### On the choice of share of Nb replaced by Hf for a given density of Nb3B2 (P4/mbm)

The question addressed is which share of Nb replaced by Hf brings the density of Nb3B2 (P4/mbm) to 11.880 g/cm³, within 0.200 g/cm³. Answers are obtained from r2SCAN calculations carried out in the unnamed code. Within this study, a crystal can be evaluated at 0, 16.7, 50, 83.3 and 100 % only.

The first run, at 50 %, gives 10.499 g/cm³. The result lies below the target. To establish which way to proceed, the calculation is repeated at 0 %, with the result 7.861 g/cm³. Drawing a straight line through the two most recent points, one expects the target at roughly 76 %. The run at 83.3 %, the nearest available setting, gives 12.006 g/cm³. This value satisfies the tolerance, and the search therefore ends.